The task is to find the share of P replaced by N at which InP (zinc blende) has a shear modulus of 42 GPa. A deviation of 1 GPa is allowed. Each run uses PBE in the unnamed plane-wave code. Only a fixed set of settings is available. These are 0, 25, 50, 75 and 100 %.

We begin with 0 %. This gives 31 GPa.

The first run was made at an extreme setting. Its result was too low. That leaves only the settings on one side. The next choice is 50 %, which gives 36 GPa.

The direction was right, but the step was too small. The next run is at 75 %. The result is 41 GPa.

This result matches 42 GPa within the tolerance. So the search is complete.